Target: a transverse strain of 0.21 % for Sr2ZrTiO6 (I4/m), within 0.03 %, to be reached by adjusting the strain along [001] under uniaxial stress. Runs use PET-MAD-S 1.6 in UPET. Runs are possible only at -1, -0.5, +0.5 and +1 %.

The first run, at -1 %, gives 0.30 %.

A crystal that is stretched in one direction usually shrinks across it. With the current value too high, that points to +0.5 %, which gives -0.14 %.

Following a straight line through the last two runs, about -0.69 % should hit the target. At -0.5 %, the nearest setting available, the result is 0.15 %.

Neither -1 % nor -0.5 % is within the tolerance, although 0.21 % falls between their results and no available setting lies between them. Best: -0.5 %, 0.15 %. Interpolating linearly gives about -0.70 %.